At which biaxial strain in the (111) plane does SrTiO3 (cubic perovskite) reach a density of 4.70 g/cm³, to within 0.01 g/cm³? This is settled by RPBE calculations run in SIESTA 5.4.2. We can run at -1, 0, +1 and +2 %, with nothing in between.

Starting point 0 % yields 4.85 g/cm³.
Current result is too high, and stretching a crystal usually lowers its density. That points to +1 %, which comes out at 4.78 g/cm³.
Fitting a straight line to the last pair of runs points to about +2.1 %. At +2 %, the nearest setting on offer, the result is 4.71 g/cm³.
This meets the tolerance. Search finished.